Which of 8 films that contain lithium has an ionisation energy of 7.030 eV, to within 0.200 eV? The ionisation energy is calculated for one candidate after another with PBE in CP2K. All structures come from an earlier relaxation with r2SCAN. Earlier calculations already provide band gap for all candidates, summarised in this table.

| candidate | crystal structure | film | band gap (eV) |
|---|---|---|---|
| LiMgAs(110) | half-Heusler | 8.8 Å | 1.5 |
| LiF(110) | rock salt | 7.2 Å | 6.1 |
| Li3Al2GaO6(010) | C2/m | 8.5 Å | 3.4 |
| CsLiS(11-20) | P6_3/mmc | 8.5 Å | 2.1 |
| LiNbO2(11-20) | P6_3/mmc | 7.2 Å | 0.4 |
| Li2TiF6(001) | P4_2/mnm | 18.1 Å | 4.6 |
| Li2VO2F(110) | C2/m | 7.9 Å | 0.5 |
| Li2SiO3(110) | Cmc2_1 | 13.7 Å | 4.5 |

The choice of candidates draws on earlier results for films that contain lithium, in which those with a larger band gap mostly show a higher ionisation energy.

Starting with LiNbO2(11-20), the calculation gives 3.036 eV. Too low. Next is Li2TiF6(001), whose band gap of 4.6 eV is larger, with a result of 8.291 eV. Joining the last two results by a straight line gives a band gap of about 3.6 eV. Li3Al2GaO6(010), with 3.4 eV, is nearest among those left and yields 6.086 eV. Next, Li2SiO3(110) is chosen, since its band gap of 4.5 eV lies nearest to the 3.9 eV given by a straight line through the last two results. It gives 6.921 eV. With this result the crystal that was looked for has been found.